This entry searches 12 crystals that contain nitrogen for one whose bulk modulus is 116 GPa to within 10 GPa. Candidates are calculated one after another with PBEsol, using VASP 6.6.1. Values of the volume per atom from earlier calculations are available for all candidates and are shown below.

```
candidate  structure  volume per atom (Å³)
WMoN2       P6_3/mmc                 9.919
Li5GaTeN2     P4/mmm                15.437
Sc4Se3N        Pm-3m                17.710
In3As2N        I-4m2                23.277
Y2ScGaN4       P-42m                15.171
HfTi2TaN4       Pmm2                10.135
Ga2InN3         P3m1                12.705
ZnCd2N2       I4/mmm                14.472
AlBAsN          P3m1                12.358
GaAlN2            Cm                10.912
Y3Sc2InN6       P2/m                13.008
TiTaN2         P-3m1                10.165
```

For crystals that contain nitrogen, earlier calculations indicate that where the volume per atom is larger, the bulk modulus is mostly lower. This trend steers the search.

First to be calculated is Li5GaTeN2, which comes out at 40 GPa.

To bring the result up, a crystal with a smaller volume per atom is needed, and Ga2InN3, with a volume per atom of 12.705 Å³, gives 163 GPa.

Following a straight line through the last two results, the target should lie at a volume per atom of about 13.749 Å³. The nearest candidate still available is ZnCd2N2, with 14.472 Å³, and it gives 111 GPa.

This meets the target of 116 GPa within the tolerance, so this crystal is the match, after three runs.